**Biaxial strain in its plane needed for a given minimum direct gap in SnSb2Te2S2 (single layer)**

Calculations with revPBE, run in GPAW, were used to find the biaxial strain in its plane that brings the minimum direct gap of SnSb2Te2S2 (single layer) to 0.429 eV, allowing a deviation of 0.006 eV. For this question the available runs cover -0.5, 0, +0.5 and +1 % only.

At 0 %, the starting point, the calculation yields 0.374 eV. This is too low, and since a single run does not show which way to go, a second one is made at +0.5 %, giving 0.407 eV.

By a linear estimate from the last two runs, the target should lie near +0.83 %. Using the closest available setting, +1 %, gives 0.432 eV. The value is close enough to the target of 0.429 eV, which ends the search after three runs.